The biaxial strain in the (001) plane at which ScNiBi (half-Heusler) reaches the mean nearest-neighbour distance I was after

Using SevenNet-0 in SevenNet 0.13.0, I looked for the biaxial strain in the (001) plane at which the mean nearest-neighbour distance of ScNiBi (half-Heusler) equals 2.6867 Å to within 0.0010 Å. I could only run the calculations at -2.4, -1.6, -0.8 and 0 %, so the answer has to come from those settings.

At 0 %, the result is 2.7073 Å. So far the value was too high. It is well established that stretching a crystal usually moves its atoms apart, so the next setting to try was -0.8 %, and it gave 2.6999 Å. By a straight line through the last two points, the target should lie around -2.23 %. At -2.4 %, the nearest setting, the result is 2.6867 Å. This falls within the tolerance, and I stopped there.